Which biaxial strain in the (0001) plane gives TaN (P-62m) a volume per atom of 11.65 Å³, to a tolerance of 0.04 Å³? Runs with PBEsol in Quantum ESPRESSO settle the question. The available runs are limited to the settings 0, +1, +2 and +3 %.

The search begins at 0 %, which gives 11.19 Å³.
The search has so far produced a value that is too low. Because stretching a crystal usually gives it more volume, it proceeds to +2 %, where the result is 11.54 Å³.
The straight line through the two most recent results meets the target at about +2.6 %. The nearest possible setting is +3 %, and it gives 11.72 Å³.
No available setting meets the target. Settings +2 % and +3 % are adjacent and bracket 11.65 Å³, yet both miss it by more than the tolerance. The nearer result, 11.72 Å³, comes from +3 %, and a straight line between the two results crosses the target at roughly +2.6 %.